Search over pressure for a chosen minimum direct gap of Sc2GeTe3Se (Imm2)

For Sc2GeTe3Se (Imm2) we search for the pressure that gives a minimum direct gap of 0.837 eV within 0.005 eV. Each run is an HSE06 calculation in the unnamed plane-wave code. The atomic positions and cell shapes used here were obtained earlier with r2SCAN. Runs are possible only at 0, 0.5, 1 and 1.5 GPa.

Our first setting is 1 GPa. It gives 0.850 eV.

Above target. To learn which way the value moves, we run at 0 GPa as well and obtain 0.932 eV.

The last step went the wrong way, so we go to the other side, to 1.5 GPa. It gives 0.826 eV.

We stop here with no setting that works. The results for 1 GPa and 1.5 GPa lie on either side of 0.837 eV, and these two settings are next to each other, so there is nothing in between to try. Neither is within the tolerance. The closest is 1.5 GPa, giving 0.826 eV, and a straight line between the two results crosses the target at about 1.27 GPa.